Which of the crystals that contain cobalt has the wanted mean nearest-neighbour distance

Among 13 crystals that contain cobalt, I look for one with a mean nearest-neighbour distance of 1.90 Å, within 0.01 Å, calculating one candidate at a time with PBEsol in VASP.

Here is the known mean atomic mass of every candidate.

| candidate | structure | mean atomic mass (u) |
|---|---|---|
| Sc2Co | I4/mcm | 49.6 |
| Fe2CoPt | P-6m2 | 91.4 |
| Co2NiSi6 | Immm | 38.3 |
| AlCo6Cu | P4/mmm | 55.5 |
| Fe2Co3Cu2Pt7 | P4mm | 127.2 |
| Nb3Co | Pm-3n | 84.4 |
| ZrCo6Ge6 | P6/mmm | 67.7 |
| CoAgGe2 | Pmc2_1 | 78.0 |
| Ti2CoCu2Pt2Ru | Pmmm | 96.6 |
| CoNiPd6 | P4/mmm | 94.5 |
| FeCo5 | Cm | 58.4 |
| Co2CuO4 | spinel | 35.1 |
| CoNiPtSi6 | Imm2 | 53.5 |

Among crystals that contain cobalt, a higher mean atomic mass mostly goes with a larger mean nearest-neighbour distance, according to earlier results. That guides which candidate I try.

1. For FeCo5, the first candidate, the mean nearest-neighbour distance comes out at 2.43 Å.
2. The value is too high. Next is Co2CuO4, with a lower mean atomic mass of 35.1 u, and it gives 1.90 Å.

It falls within the tolerance, so this crystal is the one, found after two runs.